Finding a crystal with a given bulk modulus among elemental crystals

Here is a search problem. Which of these 14 elemental crystals has a bulk modulus of 259 GPa to within 10 GPa? We answer it with SevenNet at the SevenNet-l3i5 level, one candidate after another.

We start from the mean nearest-neighbour distance of the candidates, which earlier calculations provide:

| candidate | structure | mean nearest-neighbour distance (Å) |
|---|---|---|
| Ca | fcc | 3.91 |
| Cu | P6_3/mmc | 2.55 |
| Ti | hcp | 2.87 |
| Sb | Pm-3m | 3.11 |
| Y | hcp | 3.55 |
| Cu | fcc | 2.55 |
| Ni | fcc | 2.48 |
| Cr | bcc | 2.47 |
| C | diamond | 1.55 |
| Ir | fcc | 2.74 |
| As | Pm-3m | 2.73 |
| Co | fcc | 2.49 |
| Al | hcp | 2.83 |
| Al | P6_3/mmc | 2.85 |

This trend holds for elemental crystals in earlier results: a larger mean nearest-neighbour distance mostly comes with a lower bulk modulus. It helps us decide which candidate to try.

As a first try we take Sb. The calculated bulk modulus is 53 GPa. This is too low, so a crystal with a smaller mean nearest-neighbour distance is chosen next: Cr, with a mean nearest-neighbour distance of 2.47 Å. It gives 256 GPa. The calculation for Cr gives 256 GPa, which meets the target of 259 GPa. In all, the search needed two runs.